Which crystal, of 12 crystals of two elements, reaches a maximum atomic spin moment of 2.824 μB, within 0.100 μB? Candidates are calculated singly with PW91 in GPAW 26.7.0. Structures had been relaxed with PBE before these calculations. Known values of the density of states near the Fermi level, from earlier calculations:

```
candidate    structure  DOS within 0.2 eV of the Fermi level (states/eV per atom)
FeS        zinc blende                                                        0.8
Fe7Pt             Cmmm                                                        0.9
MnMo              R-3m                                                        1.2
MnSi             P2_13                                                        0.6
FePd            P4/mmm                                                        0.7
ZrNi5            F-43m                                                        1.2
FeCo           WC type                                                        1.6
MnO          rock salt                                                        0.5
VPt3            I4/mmm                                                        0.9
FeCo         CsCl type                                                        0.7
FeCo2           I4/mmm                                                        0.8
FePt2           I4/mmm                                                        0.7
```

Among crystals of two elements, a higher density of states near the Fermi level has mostly gone with a smaller maximum atomic spin moment in earlier results. The choice follows this trend.

The first candidate is ZrNi5, with a maximum atomic spin moment of 0.266 μB.

Below the target. MnO has a lower density of states near the Fermi level, 0.5 states/eV per atom, and gives 4.212 μB.

Above the target. Fe7Pt has a higher density of states near the Fermi level, 0.9 states/eV per atom, and gives 2.650 μB.

The last result is too low. A lower density of states near the Fermi level points to FeS (0.8 states/eV per atom), which gives 0.505 μB.

The result for FeS moved away from the target, against the rule of thumb. So the density of states near the Fermi level is not all that counts. The search continues. Since the value is too low, FePd is tried next for its lower density of states near the Fermi level of 0.7 states/eV per atom. It gives 2.923 μB.

A match. Search finished after five runs.